**Selecting a crystal by band gap among crystals that contain bismuth**

r2SCAN calculations in the unnamed code are run one candidate at a time to find which of 10 crystals that contain bismuth has a band gap of 1.85 eV, within 0.09 eV. Each candidate's volume per atom, known from earlier calculations, is given in the following table.

```
candidate   structure  volume per atom (Å³)
Cs3Ag3Bi2       P-6m2                  41.7
ZrBi         P6_3/mmc                  26.8
ThBiSe         P4/nmm                  28.4
KBiF4            Cmmm                  20.3
Ba2BiSbO6         R-3                  15.7
CdSiBi2         I-42d                  33.6
In2AuBiSe2      I-4m2                  31.1
Na2LiBi3S6       C2/m                  23.2
LaSc2BiO6       P-3m1                  14.8
Al2In2BiP3       Amm2                  25.6
```

For crystals that contain bismuth, earlier results indicate that the band gap is mostly smaller where the volume per atom is larger, which informs the choice of candidate. ThBiSe is the first candidate. Its band gap is 0.00 eV. Since the result is too low, Ba2BiSbO6 is chosen for its smaller volume per atom (15.7 Å³). It gives 2.34 eV. A straight line through the last two results puts the target at a volume per atom of about 18.4 Å³. Of those left, KBiF4 comes nearest (20.3 Å³), and it gives 3.59 eV. Contrary to the rule of thumb, the value for KBiF4 is further from the target, so more than volume per atom matters. The search proceeds. Since the result is too high, ZrBi is chosen for its larger volume per atom (26.8 Å³). It gives 0.00 eV. Drawing a straight line through the last two results points to a volume per atom of about 23.5 Å³. Na2LiBi3S6, with 23.2 Å³, is nearest among those left and gives 1.80 eV. This matches the target of 1.85 eV within the tolerance, and after five runs the crystal sought has been found.